Which of the films that contain germanium has the wanted density of states near the Fermi level?

The aim here is to find, among 12 films that contain germanium, one with a density of states near the Fermi level of 0.59 states/eV per atom to within 0.02 states/eV per atom. Each candidate is calculated in turn using PBE in CP2K 2026.2.

Earlier calculations give the mean nearest-neighbour distance of each candidate, as listed below.

| candidate | crystal structure | film | mean nearest-neighbour distance (Å) |
|---|---|---|---|
| AlCo2Ge(110) | – | 8 Å, Ge at the surface | 2.4458 |
| Si4GeC(11-20) | P3m1 | 7.3 Å | 2.1183 |
| SrAlGe(11-20) | P-6m2 | 4.3 Å | 2.7617 |
| Ni3Pd5Pt2Ge10(100) | – | 9 Å, Pt at the surface | 2.4744 |
| YGe(100) | Cmcm | 8.6 Å | 2.8088 |
| Ni2SiGe(010) | Pmc2_1 | 17.0 Å | 2.3127 |
| TiGe2(010) | Fddd | 4.3 Å | 2.6392 |
| Pt2SiGe(010) | P2_1/m | 5.5 Å | 2.4369 |
| NiPdGe2(100) | Pmn2_1 | 3.6 Å | 2.4912 |
| Hf3ZnGe2(101) | – | 8 Å, Zn at the surface | 2.7115 |
| NiRuGe2(100) | P2_1 | 9.5 Å | 2.4394 |
| Hf3AlGe2(101) | – | 8 Å, Al at the surface | 2.7089 |

Among films that contain germanium, earlier results indicate that the mean nearest-neighbour distance and the density of states near the Fermi level tend to rise together. This is used to guide the choice.

Starting with Ni3Pd5Pt2Ge10(100), the calculation gives 0.49 states/eV per atom.

Too low, so a larger mean nearest-neighbour distance is called for. The next choice is NiPdGe2(100), at 2.4912 Å, and it yields 0.58 states/eV per atom.

So this crystal is the one sought, found in two runs.